Can one of 11 crystals of three elements reach a transverse speed of sound of 2.529 km/s? A match within 0.100 km/s counts. We test candidates one after another with PET-MAD-S 1.6, run in UPET. Earlier calculations give the mean nearest-neighbour distance of each candidate. The table lists them.

\begin{tabular}{lrr}
\hline
candidate & structure & mean nearest-neighbour distance (Å) \\
\hline
KTlTe & Pnma & 3.29 \\
Na2Zr3Cl8 & R3m & 2.65 \\
Cd2HgTe3 & P3m1 & 2.84 \\
NaCuAs & P6\_3/mmc & 2.61 \\
ZnHgSe2 & P3m1 & 2.53 \\
GaB2P3 & Imm2 & 2.03 \\
VSiGe & I4mm & 2.59 \\
Mg10TlPb & C2 & 3.18 \\
ZrHfAl4 & F-43m & 2.78 \\
Ba2ZnH6 & I4/mmm & 2.15 \\
GePb5C4 & Imm2 & 2.36 \\
\hline
\end{tabular}

The choice follows a trend seen in earlier results for crystals of three elements. In these crystals, the transverse speed of sound mostly falls as the mean nearest-neighbour distance rises. A larger mean nearest-neighbour distance usually means a lower transverse speed of sound.

The first candidate is Cd2HgTe3. Its transverse speed of sound comes out at 1.174 km/s.

To bring the value up, we need a smaller mean nearest-neighbour distance. ZnHgSe2 has 2.53 Å and gives 1.680 km/s.

That falls short. Next is Ba2ZnH6, whose mean nearest-neighbour distance is smaller at 2.15 Å. The calculation yields 2.528 km/s.

So the search has found its crystal. It took three runs.